The target is a band gap of 0.359 eV, within 0.070 eV. The candidates are 10 crystals that contain scandium. They are calculated one after the other with r2SCAN in GPAW 26.7.0. We start from earlier calculations of the mean nearest-neighbour distance. The table gives it for every candidate.

```json
[
  {"candidate": "YScIn2N4 (P4mm)", "mean nearest-neighbour distance (Å)": 2.27},
  {"candidate": "ScCu2 (I4/mmm)", "mean nearest-neighbour distance (Å)": 2.66},
  {"candidate": "MgScSe2I (I-4m2)", "mean nearest-neighbour distance (Å)": 2.67},
  {"candidate": "Y3ScS4 (Pm-3m)", "mean nearest-neighbour distance (Å)": 2.73},
  {"candidate": "ScAuGe (half-Heusler)", "mean nearest-neighbour distance (Å)": 2.70},
  {"candidate": "Sc2AlInN4 (I-4m2)", "mean nearest-neighbour distance (Å)": 2.14},
  {"candidate": "ScIr (CsCl type)", "mean nearest-neighbour distance (Å)": 2.79},
  {"candidate": "Sc2TeO2 (I4/mmm)", "mean nearest-neighbour distance (Å)": 2.33},
  {"candidate": "Sc3InB (Pm-3m)", "mean nearest-neighbour distance (Å)": 2.53},
  {"candidate": "ScZrAl6 (Fm-3m)", "mean nearest-neighbour distance (Å)": 2.89}
]
```

The choice is guided by earlier results. For crystals that contain scandium, a larger mean nearest-neighbour distance mostly means a smaller band gap.

1. MgScSe2I is calculated first and gives 2.241 eV.
2. The result is above the target, so we pick a crystal with a larger mean nearest-neighbour distance. This is ScZrAl6, with 2.89 Å. It yields 0.000 eV.
3. By a linear estimate, the target corresponds to a mean nearest-neighbour distance of about 2.85 Å. Among those left, ScIr (2.79 Å) is closest. The calculation gives 0.000 eV.
4. This is too low. The next candidate should have a smaller mean nearest-neighbour distance. ScAuGe, at 2.70 Å, gives 0.387 eV.

This is within the tolerance. The search is complete.